Among 12 crystals of four elements, which one reaches a density of 5.05 g/cm³, within 0.20 g/cm³? We calculate the density with PBE+U in SIESTA 5.4.2, candidate by candidate.

Each candidate's mean atomic mass is known in advance, as follows:

```json
[
  {"candidate": "Ba2ZrTiO6", "structure": "P4/mmm", "mean atomic mass (u)": 51.0},
  {"candidate": "TaNb2VO10", "structure": "Pm", "mean atomic mass (u)": 41.3},
  {"candidate": "ZrHf2TiO8", "structure": "P-42m", "mean atomic mass (u)": 52.0},
  {"candidate": "Zr2HfPb3O9", "structure": "Amm2", "mean atomic mass (u)": 75.1},
  {"candidate": "TaVCdO6", "structure": "P-1", "mean atomic mass (u)": 48.9},
  {"candidate": "Sr3Ti2SnO9", "structure": "P4/mmm", "mean atomic mass (u)": 41.4},
  {"candidate": "Ti2SnPb3O9", "structure": "Cmm2", "mean atomic mass (u)": 65.3},
  {"candidate": "Cs2NaFeF6", "structure": "Fm-3m", "mean atomic mass (u)": 45.9},
  {"candidate": "ZrHfTi2O8", "structure": "P2", "mean atomic mass (u)": 41.1},
  {"candidate": "Ge2SnS2O4", "structure": "P1", "mean atomic mass (u)": 43.6},
  {"candidate": "Sr2CuBrO2", "structure": "R-3m", "mean atomic mass (u)": 58.4},
  {"candidate": "HfTiPb2O6", "structure": "P4mm", "mean atomic mass (u)": 73.7}
]
```

Earlier results for crystals of four elements show a trend. Those with a higher mean atomic mass mostly have a higher density. We use this to guide the choice.

The first candidate is Sr3Ti2SnO9. Its density comes out as 5.29 g/cm³.

Too high. The next choice is ZrHfTi2O8, whose mean atomic mass is lower, at 41.1 u. Its result is 5.14 g/cm³.

The target was 5.05 g/cm³. This crystal meets it, so the search stops here.